Using r2SCAN+D3(BJ) in the unnamed code, we calculate the mean nearest-neighbour distance of 13 crystals that contain niobium in sequence until one reaches 1.5512 Å within 0.0200 Å. The table lists each candidate with its known mean atomic mass.

| candidate | mean atomic mass (u) |
|---|---|
| NbWMo2S8 (Imm2) | 60.43 |
| NbS2 (R3m) | 52.34 |
| TiTaNb2N4 (P3m1) | 58.83 |
| NbSeS (R3m) | 67.98 |
| TaNbMo2S8 (Pm) | 60.19 |
| ZrHfNbVO8 (I-4) | 45.13 |
| TiNbCN (P4/mmm) | 41.70 |
| SrCa3Nb2O9 (P-3m1) | 35.84 |
| NbBO4 (I4_1/amd) | 27.95 |
| TiNbPC (P4/mmm) | 45.94 |
| HfNbCN (P2_1/m) | 74.35 |
| NbPtSe3S (P3m1) | 92.83 |
| NaLiNb2O6 (R3) | 31.17 |

The choice of the next candidate follows a trend seen in earlier results for crystals that contain niobium: a higher mean atomic mass mostly accompanies a larger mean nearest-neighbour distance. Starting with TiNbCN, we obtain a mean nearest-neighbour distance of 2.1610 Å. This is too high, so a crystal with a lower mean atomic mass follows: NbBO4, with 27.95 u. It gives 1.5608 Å. With the target of 1.5512 Å met, this crystal is the one sought, found after two runs.